At which pressure does GaN (wurtzite) attain a longitudinal speed of sound of 7.51 km/s, to within 0.01 km/s? This was determined from PBEsol calculations performed with Quantum ESPRESSO. Calculations are available only at the following settings: 0, 1.5, 3, 4.5 and 6 GPa.

We began at 1.5 GPa, which yields 7.42 km/s. As the result lies below the target and a single run does not indicate which way to proceed, we tried 0 GPa, which gives 7.38 km/s. A straight line through the last two runs reaches the target at about 4.9 GPa. The nearest available setting, 4.5 GPa, gives 7.51 km/s. The result is within the tolerance, so no further runs were required.